# A search by maximum zone-centre phonon frequency without LO shift among crystals of space group R3m

Which of 13 crystals of space group R3m has a maximum zone-centre phonon frequency without LO shift of 194.53 cm⁻¹, within 30.00 cm⁻¹? We calculate the maximum zone-centre phonon frequency without LO shift with PBE+D3(BJ) in Quantum ESPRESSO 7.5, one candidate at a time.

Earlier calculations give the mean nearest-neighbour distance of each candidate, as the following table lists.

| candidate | mean nearest-neighbour distance (Å) |
|---|---|
| Al2SeS | 2.38 |
| InTe | 2.82 |
| AlInO3 | 1.99 |
| GePbAs2 | 2.53 |
| Sb2TeSeS | 2.87 |
| InBPN | 1.81 |
| Mg2SbI | 2.76 |
| GaInSe2 | 2.57 |
| In2SeS | 2.60 |
| Sb2Te2S | 2.90 |
| AlBPN | 1.76 |
| Ga2SeS | 2.41 |
| In2PBr | 2.71 |

Among crystals of space group R3m, a larger mean nearest-neighbour distance mostly goes with a lower maximum zone-centre phonon frequency without LO shift, as earlier results show. The search uses this to choose its candidates. For InBPN, the first candidate, the calculated maximum zone-centre phonon frequency without LO shift is 950.79 cm⁻¹. Since the value is too high, we choose Sb2Te2S, with a larger mean nearest-neighbour distance of 2.90 Å. The calculation gives 208.19 cm⁻¹. This crystal is therefore the one the search looks for.